### SiS2 (Ibam): minimum direct gap controlled by pressure

For SiS2 (Ibam), the pressure is sought at which the minimum direct gap equals 3.3 eV within 0.1 eV. All runs use HSE06 in Quantum ESPRESSO. The crystal structures had been relaxed with PBE+D3(BJ) before these calculations. Of all possible settings, only 0, 2, 4 and 8 GPa are covered by calculations.

Starting at 2 GPa yields 4.0 eV. Too high, and with only one point the trend is unknown. A run at 0 GPa gives 4.1 eV. Since the result moved the wrong way, 4 GPa, on the opposite side, is tried next and gives 3.9 eV. The last step went the right way but not far enough, so the next run goes further, to 8 GPa. It gives 3.2 eV. The run at 8 GPa gives 3.2 eV, which meets the target. In total four runs were needed. For exactly 3.3 eV, interpolating between runs gives a setting of about 7.43 GPa.